The aim is to find, among 10 crystals of space group Cmmm that contain oxygen, one with a bulk modulus of 133 GPa ± 3 GPa. Candidates are calculated one by one with SevenNet-l3i5 in SevenNet.

For each candidate, the volume per atom from earlier calculations is shown in the table.

```
candidate  volume per atom (Å³)
Sr4TiRuO8                 14.05
ScTaO4                    12.20
HfTi2TaO8                 11.63
Zn2SeO                    18.20
YTaO4                     13.66
NbV3O8                    10.98
Zr2TiSiO8                 11.28
LaTaO4                    15.08
HfGeO4                    11.23
ZrGeO4                    11.54
```

Earlier data on crystals of space group Cmmm that contain oxygen show a trend. A larger volume per atom mostly comes with a lower bulk modulus.

1. The search begins with NbV3O8. The calculated bulk modulus is 206 GPa.
2. The result exceeds the target. We move to Sr4TiRuO8, with a larger volume per atom of 14.05 Å³, and get 125 GPa.
3. A linear estimate from the last two results gives a volume per atom of about 13.75 Å³. The closest remaining candidate is YTaO4 (13.66 Å³), which gives 172 GPa.

The search ends without a match. Based on the results so far and the search rule, the wanted crystal should have a volume per atom between 13.66 Å³ and 14.05 Å³. No untried candidate falls in that range. The closest result was for Sr4TiRuO8, at 125 GPa.